We want to know at which biaxial strain in the (001) plane the strain normal to the plane of ZrNi4As2 (P4_2/mnm) reaches 1.572 %, within 0.200 %. We answer this with PBEsol calculations in VASP. Runs are available at -2, -1, +1 and +2 % and at no other settings.

The first run, at -1 %, gives 1.018 %. The value obtained so far is too low. Since a crystal that is stretched in a plane usually gets thinner across it, the next run uses -2 %, which gives 2.017 %. The search ends without a match. The target of 1.572 % falls between the results of -2 % and -1 %, which are adjacent among the available settings, yet neither comes within the tolerance. Of the two, -2 % is closer, at 2.017 %, and linear interpolation puts the target near -1.6 %.